We seek a crystal with a longitudinal speed of sound of 5.7 km/s, within 0.2 km/s, among 11 crystals that contain gallium. Each candidate is calculated in turn with r2SCAN, using VASP.

The candidates and their known mean atomic masses are listed below.

| candidate | mean atomic mass (u) |
|---|---|
| Ga2InP3 (P3m1) | 57.86 |
| GaAs (wurtzite) | 72.32 |
| AlGa2SbAs2 (P3m1) | 73.01 |
| Ga3BN4 (P-43m) | 34.50 |
| AlGaO3 (cubic perovskite) | 28.94 |
| ScGa2N3 (P3m1) | 37.74 |
| GaIn2N3 (P3m1) | 56.90 |
| Ga4SiGeSe2 (I-4) | 67.19 |
| Nb2GaInO8 (P2) | 41.53 |
| GaAlN2 (Cm) | 31.18 |
| Ga2In5As7 (R3m) | 88.43 |

Earlier results for crystals that contain gallium show that the mean atomic mass and the longitudinal speed of sound mostly move in opposite directions. This trend guides the choice of candidates. The search starts with Ga2In5As7, which gives 4.3 km/s. Since the result is too low, a candidate with a lower mean atomic mass is chosen. GaAs has a mean atomic mass of 72.32 u and gives 5.1 km/s. The last two results define a straight line that meets the target at a mean atomic mass near 60.24 u. The candidate Ga2InP3, with 57.86 u, comes closest. The calculation gives 5.8 km/s. This is the crystal that was looked for. No further candidate needs to be examined.